Target maximum zone-centre phonon frequency without LO shift: a search over crystals that contain magnesium

Target: a maximum zone-centre phonon frequency without LO shift of 821.5 cm⁻¹, within 20.0 cm⁻¹. Candidates: 12 crystals that contain magnesium. Each is calculated with SevenNet-l3i5 in SevenNet 0.13.0, one at a time. The table below lists the volume per atom of each candidate from earlier calculations.

```
candidate   structure  volume per atom (Å³)
Mg2ScTaO6      P4/mmm                  12.8
MgZnAgGe        F-43m                  18.4
Mg2InPO2       I4/mmm                  14.9
Mg6TeSe2S3     P4/mmm                  20.4
Mg4ZnO5          R-3m                   9.8
MgZnS2          P-4m2                  21.7
MgCd2Se2S       I-4m2                  27.7
Mg2GeO4         I-42d                  12.5
Mg3ZnSi2O8     Pmc2_1                  10.8
Ba2MgTeO6       Fm-3m                  14.0
Mg4MnS5          P3m1                  22.8
MgPb2SeS2       P-3m1                  24.9
```

For crystals that contain magnesium, a larger volume per atom mostly goes with a lower maximum zone-centre phonon frequency without LO shift. The choice of candidate follows this. The first candidate is MgPb2SeS2. Its maximum zone-centre phonon frequency without LO shift comes out at 237.3 cm⁻¹. The value is below the target, so we pick a smaller volume per atom. Mg3ZnSi2O8 has 10.8 Å³ and gives 940.3 cm⁻¹. The linear estimate for the volume per atom is about 13.2 Å³. Mg2ScTaO6 comes closest among the remaining candidates, at 12.8 Å³. Result: 818.0 cm⁻¹. This crystal matches the target. No further candidates are needed.